For ZrHfTi2S8 (P3m1), we search for the biaxial strain in the (0001) plane at which the mean nearest-neighbour distance equals 2.5253 Å within 0.0020 Å. All runs use PET-MAD-S 1.6+D3(BJ) in UPET. The set of possible settings consists of 0, +1.5, +3 and +4.5 % and nothing in between.

The search begins at 0 %, which gives 2.4895 Å. We know that stretching a crystal usually moves its atoms apart. With the current value too low, this points to +1.5 %, which yields 2.5011 Å. The last two runs, joined by a straight line, reach the target near +4.6 %. The run at +4.5 %, the nearest setting, returns 2.5241 Å. The result meets the target 2.5253 Å within the tolerance, and we stop here after three runs.